The target is a mean nearest-neighbour distance of 2.4582 Å for SiGe5 (P3m1), with a tolerance of 0.0009 Å. The setting to be varied is the pressure. All runs use PBE in VASP. The choice of setting is limited. A run can be made at 0, 0.5, 1 and 1.5 GPa only.

At 0 GPa, the starting point, the value is 2.4647 Å. So far the result is too high. It is known that pressure usually brings the atoms closer together. The search therefore moves to 0.5 GPa. The value there is 2.4579 Å. The target of 2.4582 Å is thus met. The search required two runs.